The question is which of 8 crystals that contain indium has an isotopically pure lattice thermal conductivity at 300 K of 16.51 W/(m K), within 2.00 W/(m K). I calculate the isotopically pure lattice thermal conductivity at 300 K with r2SCAN in the unnamed code, one candidate at a time.

From earlier calculations, the candidates have the following values of Debye temperature.

| candidate | structure | elastic Debye temperature (K) |
|---|---|---|
| Ga5InAs6 | P3m1 | 325 |
| Al3GaIn2Sb6 | P3m1 | 252 |
| InP | zinc blende | 304 |
| InCuTe2 | I-42d | 205 |
| GaIn2SbAs2 | P3m1 | 248 |
| In2AsP | P3m1 | 274 |
| AlGaIn4N6 | P3m1 | 447 |
| InSb | zinc blende | 202 |

The choice follows a trend from earlier results for crystals that contain indium: a higher Debye temperature mostly comes with a higher isotopically pure lattice thermal conductivity at 300 K.

My first calculation is for GaIn2SbAs2 and gives 9.93 W/(m K).

The value is too low. Next is In2AsP, with a higher Debye temperature of 274 K, and it gives 37.67 W/(m K).

A straight line through the last two results puts the target at a Debye temperature of about 254 K. Of the crystals left, Al3GaIn2Sb6 comes nearest (252 K), and it gives 14.69 W/(m K).

This meets the target 16.51 W/(m K) within the tolerance, and the search ends with this crystal.